The target is an electron affinity of 3.28 eV for MgZnO2 (P3m1), with a tolerance of 0.01 eV. The setting varied is the thickness of a film with (11-20) faces. Each run uses PBE+D3 in SIESTA. The structures used here come from an earlier relaxation with PBE. Calculations are available only at 4.9, 6.6, 8.2 and 9.9 Å.

Run 1 is at 6.6 Å and gives 3.23 eV. The target is higher than this. To learn which way to go, a second run is made at 4.9 Å. It yields 3.06 eV. The last step went the wrong way. The next run is at 9.9 Å, on the other side. It gives 3.36 eV. The results at 6.6 Å and 9.9 Å bracket the target. A run at 8.2 Å lies between them. It yields 3.29 eV. This value is close enough to the target. The search is complete.

The following table repeats the runs from the text. Their order matches the order in which they were made.

```
thickness (Å),electron affinity (eV)
6.6,3.23
4.9,3.06
9.9,3.36
8.2,3.29
```